## The pressure required for a target volume per atom of RuSnAs2 (R3m)

The volume per atom of RuSnAs2 (R3m) should reach 23.362 Å³, within 0.030 Å³. The pressure needed for this is found from PBEsol calculations in GPAW. Calculations are available only at the following settings: 0, 0.5, 1 and 2 GPa.

At 0.5 GPa, the first run yields 23.495 Å³.

The result is too high, and because pressure lowers the volume per atom, the next setting is 1 GPa. It yields 23.341 Å³. With this value inside the tolerance, the search is complete after two runs.